Let's find the biaxial strain in the (001) plane at which the density of ZnCu2GeSe4 (I-42m) hits 5.724 g/cm³, within 0.008 g/cm³. We use the unnamed code with PBEsol for each run. The settings we can run are -2, -1, 0, +1 and +2 %, and those are the only ones available to us.

At 0 %, our first calculation comes out at 5.636 g/cm³. Here the physics tells us where to go: stretching a crystal usually lowers its density. Our value is too low, so we step to -1 % and get 5.680 g/cm³. A straight line through the two most recent points crosses the target at about -2.0 %. Running at the nearest setting, -2 %, gives 5.726 g/cm³. That is within the tolerance of the target, so the search ends here.